**The Debye temperature of crystals that contain cobalt: finding a suitable crystal**

The problem is to find which of 14 crystals that contain cobalt has a Debye temperature of 414.3 K, within 6.0 K. The Debye temperature is calculated with EAM in LAMMPS 22 Jul 2025, for one candidate at a time.

The known values of the mean atomic mass for the candidates are given in the following table.

```
candidate    structure  mean atomic mass (u)
Ta2CoW         Heusler                 151.2
Fe3Co4Pd4Pt       Pmm2                  85.3
Co2Cu2Pt           R3m                  88.0
FeCoPd4             Cm                  90.1
CoNiCu2          I-4m2                  61.2
FeCoNi2           Cmmm                  58.0
Co3Ni2Pt      I4_1/amd                  81.5
Fe7Co             C2/m                  56.2
Fe2Co3Cu3        P-4m2                  59.9
Fe4CoNi3           R3m                  57.3
CoNi3Pd4           R3m                  82.6
CoNiPd            P3m1                  74.7
CoNiPd           P-6m2                  74.7
CoAu            P4/mmm                 128.0
```

Since earlier results for crystals that contain cobalt show that a higher mean atomic mass mostly accompanies a lower Debye temperature, we let the mean atomic mass guide the choice. Starting with Ta2CoW, we obtain 245.8 K. Too low a value calls for a lower mean atomic mass. The next candidate is CoNiPd (P3m1), at 74.7 u, and it yields 342.1 K. The result falls short of the target. We therefore turn to Fe7Co, whose mean atomic mass is lower at 56.2 u, and obtain 458.4 K. The last two results suggest, on a straight line, a mean atomic mass of about 63.2 u. We therefore calculate CoNiCu2, whose mean atomic mass of 61.2 u is the closest remaining, and obtain 408.0 K. The value lies below the target, which points to a crystal with a lower mean atomic mass. For FeCoNi2, with 58.0 u, the result is 410.2 K. This crystal is therefore the one sought, and the search ends here.